The question is at which strain along [001] under uniaxial stress the volume per atom of NbFeCo3Cu3 (P-4m2) reaches 11.46 Å³, within 0.01 Å³, and PBEsol calculations in VASP are used to find it. Only -3.6, -2.4, -1.2 and 0 % are available as settings for the runs.

The search begins at 0 %, which gives 11.53 Å³.

Because stretching a crystal usually gives it more volume, a result that is too high points toward −1.2 %. Running that setting gives 11.49 Å³.

A linear estimate from the last two results points to roughly −2.1 %. Running at −2.4 %, the nearest setting to that, gives 11.46 Å³.

The result is within the tolerance, which ends the search after three runs.

Here is the full list of runs, in the same order as I went through them above.

| strain (%) | volume per atom (Å³) |
|---|---|
| 0 | 11.53 |
| −1.2 | 11.49 |
| −2.4 | 11.46 |